### Matching a target longitudinal speed of sound within a set of crystals of the Cu3Au type

Which of 11 crystals of the Cu3Au type has a longitudinal speed of sound of 5.864 km/s, within 0.080 km/s? We calculate the longitudinal speed of sound with PBEsol in VASP, one candidate at a time.

The table below lists the mean nearest-neighbour distance for each candidate, taken from earlier calculations.

```
candidate	mean nearest-neighbour distance (Å)
PdIr3	2.716
Mg3Sn	3.143
HfRh3	2.750
HfIr3	2.772
GaAu3	2.871
GaNi3	2.495
ZrCd3	3.071
MnAu3	2.857
HfCo3	2.592
Mg3Cd	3.114
AuRh3	2.727
```

Among crystals of the Cu3Au type, earlier results show the longitudinal speed of sound mostly falling as the mean nearest-neighbour distance rises: a larger mean nearest-neighbour distance usually means a lower longitudinal speed of sound. This guides the search. For HfCo3, our first candidate, the calculation gives 5.128 km/s. We need a higher result, which points to a smaller mean nearest-neighbour distance. GaNi3, with 2.495 Å, gives 5.865 km/s. That meets the target of 5.864 km/s within the tolerance, so this is the crystal we wanted.